# Target volume per atom of Ti2CS (P6_3/mmc): scan over biaxial strain in the (0001) plane

We searched for the biaxial strain in the (0001) plane that brought the volume per atom of Ti2CS (P6_3/mmc) to 12.63 Å³, within 0.04 Å³, using r2SCAN calculations in the unnamed plane-wave code. Runs could be carried out only at -2, -1, 0, +1 and +2 %.

The first run, at 0 %, gave 12.46 Å³. The result was too low, and it is known that stretching a crystal usually gives it more volume. The search therefore moved to +2 %, which gave 12.83 Å³. Drawing a straight line through the last two results gave about +0.9 % for the target. The run at +1 %, the nearest possible setting, gave 12.64 Å³. This result, 12.64 Å³ at +1 %, met the target, and the search was complete after three runs.